For LiBr (rock salt), the share of Br replaced by I is varied until the calculated density equals 3.88 g/cm³ within 0.03 g/cm³. All runs use PBEsol in VASP 6.6.1. Calculations are available only at the settings 0, 25, 50, 75 and 100 %.

The first run, at 100 %, gives 4.32 g/cm³. First run: extreme setting, value too high. Only the settings on one side remain, so 50 % comes next. Result: 3.99 g/cm³.

From the last two runs, a linear estimate puts the target at roughly 33 %. At 25 %, the nearest setting available, the result is 3.82 g/cm³. The search ends without a suitable setting. The target of 3.88 g/cm³ falls between the results for the neighbouring settings 25 % and 50 %, yet both lie outside the tolerance. The nearest result is that of 25 %, at 3.82 g/cm³, and linear interpolation places the target at about 34 %.